Screening crystals of space group P-31m for a target minimum direct gap

The aim is to find, among 9 crystals of space group P-31m, one with a minimum direct gap of 1.055 eV, to within 0.020 eV. The minimum direct gap is calculated with r2SCAN+D3(BJ) in VASP, one candidate at a time. For each candidate, the volume per atom from earlier calculations is as follows.

```
candidate	volume per atom (Å³)
GeSn2Se6	25.250
Zr2PtS6	21.847
MgCd2Cl6	23.788
InSiTe3	31.278
AlGeTe3	29.738
AlSnTe3	32.224
Pt2SnS6	20.843
ScSiTe3	30.511
HfPt2S6	20.742
```

The choice is guided by earlier results for crystals of space group P-31m: where the volume per atom is larger, the minimum direct gap is mostly smaller.

A first calculation, for MgCd2Cl6, gives 4.568 eV. Above target. Next is AlSnTe3, whose volume per atom is larger, at 32.224 Å³. It returns 1.067 eV. The result is close enough to the target, and the search among crystals stops here.